Question for this entry: at which biaxial strain in the (100) plane does the strain normal to the plane of NaLiMo2O4 (C2/m) come to -0.5 % (within 0.1 %)? I answer it with PBEsol runs in VASP. My runs have to be done at one of -1.6, -0.8, +0.8 and +1.6 %.

Run 1 at -1.6 %: 1.0 %. The current value is too high, and a crystal that is stretched in a plane usually gets thinner across it. That points me to -0.8 %, which came out at 0.5 %.

Drawing a straight line through the last two points puts the target near +0.80 %. At +0.8 %, the nearest available, the result is -0.5 %. That matches -0.5 % within tolerance. Done.